Searching point defects in crystals that contain scandium for a wanted defect formation energy

Question: which of the 8 point defects in crystals that contain scandium reaches a defect formation energy of 9.49 eV, within 0.40 eV? It is answered by calculating one candidate at a time with LDA in the unnamed code. For each candidate, earlier calculations provide the outward shift of the neighbours:

| candidate | crystal structure | defect | mean outward shift of neighbours (Å) |
|---|---|---|---|
| Sc3Al3GaIn4BN12 | P3 | In vacancy (site 3 of 4), cell of 23 atoms | 0.013 |
| Sc3AlN4 | Cmmm | N vacancy (next to 1 Al and 5 Sc), cell of 31 atoms | 0.063 |
| ScZnInO4 | R3m | Zn-on-In antisite, cell of 28 atoms | −0.038 |
| MgSc4Al2Cd | R-3m | Al-on-Cd antisite, cell of 32 atoms | −0.034 |
| ScAlN2 | P3m1 | Sc vacancy, cell of 35 atoms | −0.002 |
| Sc4Co7Ge6 | Im-3m | Sc-on-Co antisite (6-fold site), cell of 34 atoms | 0.126 |
| ScAlGaInO6 | R3 | Al-on-In antisite, cell of 40 atoms | −0.165 |
| Y2ScAlN4 | R-3m | Sc vacancy, cell of 31 atoms | 0.146 |

Since earlier results for point defects in crystals that contain scandium mostly pair a larger outward shift of the neighbours with a higher defect formation energy, this trend directs the search.

Starting with the Al-on-Cd antisite in MgSc4Al2Cd, the result is −0.32 eV. Since the value is too low, the search moves to a larger outward shift of the neighbours. The choice is the Sc vacancy in Y2ScAlN4 (0.146 Å), which gives 10.46 eV. The straight line through the last two points meets the target at an outward shift of the neighbours near 0.130 Å. The candidate closest to this is the Sc-on-Co antisite in Sc4Co7Ge6 (0.126 Å): 1.76 eV. Answer: none of the remaining candidates. To reach the target of 9.49 eV, the wanted crystal would need an outward shift of the neighbours from 0.126 Å to 0.146 Å, judging by the results so far and the rule used in the search. No untried candidate lies in that range. The nearest result came from the Sc vacancy in Y2ScAlN4, at 10.46 eV.